A density of 4.3 g/cm³, within 0.1 g/cm³, was sought among 8 crystals with the zinc-blende structure by calculating one candidate at a time with SVWN5 in VASP 6.6.1.

For all candidates, the mean atomic mass is known in advance, as listed below.

```
candidate  mean atomic mass (u)
BP                         20.9
CdS                        72.2
GaSb                       95.7
CdSe                       95.7
ZnS                        48.7
BAs                        42.9
GaN                        41.9
AlN                        20.5
```

For crystals with the zinc-blende structure, earlier results indicate that the density is mostly higher where the mean atomic mass is higher. This was taken into account when the candidates were chosen.

The calculation for GaSb, taken first, gave 5.7 g/cm³.

As the value exceeded the target, ZnS, whose mean atomic mass is lower at 48.7 u, was calculated next and gave 4.3 g/cm³.

This crystal was therefore identified as the one sought, after two runs.